The question here is which of 13 crystals of space group P3m1 has a Fermi velocity of 6.9 ×10⁵ m/s, within 0.3 ×10⁵ m/s. The Fermi velocity is calculated with PBE in VASP 6.6.1, one candidate at a time. The candidates and their known mean atomic mass are these:

```
candidate  mean atomic mass (u)
AlWAsC                       74
InNiPdSn                    100
CoNiRu2                      80
VGaGeC                       51
MnNiTeSe                     80
BeNiO2                       25
CdPdPtSb                    134
FeNi2Rh                      69
CdAg2Au                     131
InAg                        111
In2AsN                       80
NiAuSnSb                    124
AlCoPt                       94
```

Earlier results for crystals of space group P3m1 show that those with a higher mean atomic mass mostly have a higher Fermi velocity. This guides the choice of the next candidate. The first candidate is CdPdPtSb, and its Fermi velocity comes out as 7.9 ×10⁵ m/s. Being above the target, this points to a lower mean atomic mass, so we try NiAuSnSb at 124 u. It yields 7.1 ×10⁵ m/s. This crystal is the one we were looking for, found after two runs.